Finding the pressure that gives Ca3WO6 (R-3) the mean nearest-neighbour distance we want

Which pressure gives Ca3WO6 (R-3) a mean nearest-neighbour distance of 1.9889 Å, to within 0.0030 Å? We find out by calculating with PBEsol in SIESTA. The settings we can actually compute are 0, 4, 8 and 16 GPa, and that is the full list.

At 4 GPa, our first calculation gives 2.0274 Å. Right now we are too high. Here the physics helps: pressure usually brings the atoms closer together. That points us to 16 GPa, which gives 1.9908 Å. This one lands close enough to 1.9889 Å, inside the tolerance, and the search ends.